## Searching single layers for a given work function

This search goes through 11 single layers for a work function of 4.722 eV, within 0.050 eV. vdW-DF-C09 calculations in SIESTA 5.4.2 treat one candidate at a time. Earlier calculations give the mean nearest-neighbour distance of each candidate:

```
candidate  mean nearest-neighbour distance (Å)
YCl                                       2.75
TiWSe4                                    2.55
ZrWSe4                                    2.60
NbMoS4                                    2.43
CoTe2                                     2.55
SrSbSe2Br                                 2.90
HfWSe4                                    2.60
NbWMoS6                                   2.42
InSbSe3                                   2.78
TaSnSe4                                   2.63
HfSnSe2S2                                 2.62
```

Earlier results for single layers show that those with a larger mean nearest-neighbour distance mostly have a smaller work function. This guides the choice of candidate. The first candidate is TiWSe4, with a work function of 5.744 eV. Too high. Next comes SrSbSe2Br, with a larger mean nearest-neighbour distance of 2.90 Å. Result: 4.757 eV. This crystal meets the target of 4.722 eV, and the search ends after two runs.